The aim is to find, among 12 crystals that contain carbon, a crystal whose elastic constant C12 is 99.3 GPa to within 4.0 GPa. Each candidate is calculated in turn with PBEsol using the unnamed plane-wave code.

From earlier calculations, the formation energy of each candidate is already known:

| candidate | structure | formation energy (eV/atom) |
|---|---|---|
| Ga4C3 | R-3m | 0.50 |
| TiMoC | I4_1md | -0.45 |
| TiAlC2 | R-3m | -0.13 |
| TaV2CN2 | P3m1 | -0.93 |
| Ti2Ta2VC5 | R-3m | -0.76 |
| Ta2WCN2 | P3m1 | -0.91 |
| TiNbC2 | P-3m1 | -0.37 |
| HfSiC2 | P6_3mc | -0.05 |
| Ti2AsC | R-3m | -0.89 |
| Ti3VC4 | I4/mmm | -0.83 |
| SnC | zinc blende | 0.75 |
| HfTa3C4 | Pm-3m | -0.78 |

Among crystals that contain carbon, earlier results indicate that a higher formation energy usually goes with a lower elastic constant C12. That trend is used to guide the search. For the first candidate, Ti2AsC, the calculated elastic constant C12 is 176.0 GPa. Being too high, this calls for a candidate with a formation energy that is higher. HfSiC2, at -0.05 eV/atom, gives 98.2 GPa. That matches the target of 99.3 GPa, and the search ends after two runs.